The aim is to find, among 15 point defects in crystals that contain tungsten, a crystal whose change in volume per atom is 0.80 % to within 0.20 %. Each candidate is calculated in turn with PBE+D3(BJ) using GPAW.

For each candidate, the distance to the site's neighbours is known from previous calculations and is shown below.

```
candidate	crystal structure	defect	mean distance to neighbours (Å)
WMoSe2S2	P3m1	I-doped, +1.5% biaxial strain in the (0001) plane, cell of 24 atoms	2.773
W2TeSe3	P3m1	8.33% Sb	2.743
WMoTeS3	P3m1	Re-doped, cell of 24 atoms	2.545
TaW2MoS8	Pmm2	Bi-doped, cell of 24 atoms	2.645
TaNbW2S8	Pmm2	12.5% Bi	3.014
WMoTeSe3	P3m1	Bi-doped, cell of 36 atoms	2.876
W4Te3Se5	P3m1	Bi-doped, cell of 36 atoms	2.855
WMoTe2S2	Pm	12.5% As	2.614
Ta2W2TeSe7	P3m1	I-doped, cell of 36 atoms	2.779
WMoTe4	Pm	Sb-doped, cell of 24 atoms	2.751
W2SeS3	Pmm2	Bi-doped, cell of 24 atoms	2.870
WTeS	P3m1	P-doped, cell of 36 atoms	2.435
HfWS4	P-6m2	6.25% P	2.568
WMo2Se6	Cm	S-doped, cell of 27 atoms	2.408
WS2	P6_3/mmc	Bi-doped, cell of 24 atoms	2.870
```

In earlier results for point defects in crystals that contain tungsten, those with a larger distance to the site's neighbours have mostly had a larger change in volume per atom as well, and this guides the choice here. First up is I-doped WMoSe2S2, with a result of 1.79 %. That is too high, so the next candidate should have a distance to the site's neighbours that is smaller: W2TeSe3 with 8.33% Sb, with 2.743 Å. It gives 0.67 %. This is the crystal we were looking for, so the search stops here.